Which of the 9 crystals that contain zinc has a band gap of 0.831 eV? A result within 0.100 eV is accepted, and the band gap is obtained for each candidate separately from LAK calculations in VASP.

The mean nearest-neighbour distance of each candidate is known from earlier calculations and is listed in the table below.

<table>
<tr><th>candidate</th><th>structure</th><th>mean nearest-neighbour distance (Å)</th></tr>
<tr><td>ZnSiP2</td><td>P-4m2</td><td>2.3103</td></tr>
<tr><td>Mg3Ti2ZnSi2O12</td><td>P1</td><td>1.7809</td></tr>
<tr><td>ZnCu</td><td>CsCl type</td><td>2.5817</td></tr>
<tr><td>ZnS</td><td>wurtzite</td><td>2.3642</td></tr>
<tr><td>ZnPbS2</td><td>R-3m</td><td>2.7270</td></tr>
<tr><td>MgZnTeSe</td><td>Pmm2</td><td>2.5977</td></tr>
<tr><td>TiZn3</td><td>Cu3Au type</td><td>2.7818</td></tr>
<tr><td>CsZnSb</td><td>P-6m2</td><td>3.1496</td></tr>
<tr><td>Zn2TeSe</td><td>R3m</td><td>2.5453</td></tr>
</table>

Earlier results for crystals that contain zinc show a tendency for a larger mean nearest-neighbour distance to go with a smaller band gap, and this tendency guides the search.

A first calculation is made for MgZnTeSe, giving 2.056 eV. This is too high, so a crystal with a larger mean nearest-neighbour distance is taken next: TiZn3, whose mean nearest-neighbour distance is 2.7818 Å. It gives 0.000 eV. A straight-line estimate gives a mean nearest-neighbour distance of approximately 2.7074 Å for the target. Of the candidates left, ZnPbS2 lies nearest, at 2.7270 Å, and a value of 0.886 eV is found. This result is within the tolerance of the target, so the search among the crystals is complete.